# Share of Te replaced by Se as a means of setting the density of NaSbTe2 (R-3m)

Using MACE with MACE-MPA-0+D3(BJ), we determine the share of Te replaced by Se at which the density of NaSbTe2 (R-3m) comes to 4.99 g/cm³, allowing a tolerance of 0.03 g/cm³. Runs are limited to 0, 25, 50, 75 and 100 %, and no intermediate settings are available.

A first calculation is made at 50 % and gives 5.25 g/cm³. Because this is above the target and one run cannot show the trend, a second run at 100 % is needed. It yields 5.01 g/cm³. With this, the target of 4.99 g/cm³ is met within the tolerance, and the search stops here.